Finding the thickness of a film with (11-20) faces that gives Ga2In2AsN3 (R3m) the wanted ionisation energy

For Ga2In2AsN3 (R3m), we look for the thickness of a film with (11-20) faces at which the ionisation energy comes to 4.83 eV, allowing 0.04 eV either way. We use r2SCAN in the unnamed plane-wave code for each calculation. The available settings are 3.5, 5.3, 7.1 and 8.9 Å, and runs can only be done at these values.

At 5.3 Å, the first calculation gives 5.14 eV.

This value is above the target. With only one run, we cannot yet tell which direction helps, so we try 7.1 Å next and get 5.12 eV.

That was the right direction, but we are still short of the target. Going on to 8.9 Å gives 4.84 eV.

We have hit the target of 4.83 eV closely enough, so no more runs are needed. In total the search took three runs.